**Finding the strain along [100] under uniaxial stress that gives Al2BP3 (I-4m2) a chosen uniaxial stress**

We want to find the strain along [100] under uniaxial stress at which Al2BP3 (I-4m2) has a uniaxial stress of 0.8 GPa, give or take 0.2 GPa. To do so, we run calculations with PET-OMat-S in UPET. It helps to keep in mind that the calculations cover just -1, -0.5, +0.5 and +1 %, and nothing beyond these settings.

Starting at +1 %, the calculation returns 1.5 GPa. With the current result too high, physics offers a clear hint: more stretching needs more tensile stress. Following that hint, the search moves to -0.5 %, which gives -0.8 GPa.

Drawing a straight line through the two most recent results points to about +0.54 %. We take the closest setting, +0.5 %, and get 0.7 GPa. The target of 0.8 GPa has now been reached closely enough, and the search finishes after three runs.